Using VASP 6.6.1 with r2SCAN, we searched for the biaxial strain in the (0001) plane that brought the density of Ta3SiC2 (P6_3/mmc) to 12.98 g/cm³, within a tolerance of 0.01 g/cm³. Only the settings -1.5, -1, -0.5 and 0 % were available for the calculations.

A first calculation was performed at 0 % and yielded 12.83 g/cm³. The result was too low, so the next setting was taken on the side indicated by the relation that stretching a crystal usually lowers its density. -1 % was then calculated, giving 12.94 g/cm³. A straight line through the last two runs reached the target at about -1.36 %. The nearest available setting, -1.5 %, gave 12.98 g/cm³. This met the target of 12.98 g/cm³ within the tolerance, completing the search after three runs.